The goal is a Fermi velocity of 9.83 ×10⁵ m/s for ZrN (rock salt), within 0.03 ×10⁵ m/s, by adjusting the biaxial strain in the (001) plane. The runs below were done with RPBE in the unnamed code. The set of settings is fixed at -3, -1.5, 0, +1.5 and +3 %, and runs outside that set are not possible.

A first run at +1.5 % comes out at 9.56 ×10⁵ m/s. The result falls short of the target, but one point gives no direction. A run at 0 % gives 9.84 ×10⁵ m/s. So 0 % does the job, giving 9.84 ×10⁵ m/s. That took two runs altogether. Interpolated between the calculated points, the setting for exactly 9.83 ×10⁵ m/s is roughly +0.05 %.